**Strain normal to the plane of IrO2 (rutile) as a function of biaxial strain in the (001) plane**

At which biaxial strain in the (001) plane does the strain normal to the plane of IrO2 (rutile) come to 0.50 %, within 0.10 %? Calculations with PBEsol in VASP 6.6.1 give the answer. Results can be looked up for the settings -1.5, -0.75, +0.75 and +1.5 %, but not for any intermediate setting.

The search begins with a run at +0.75 %. The result is -0.50 %. At this point the result is too low. It is known that a crystal that is stretched in a plane usually gets thinner across it. The search therefore continues with -0.75 %, and the value becomes 0.49 %. This is within tolerance: 0.49 % at -0.75 %. The search took two runs.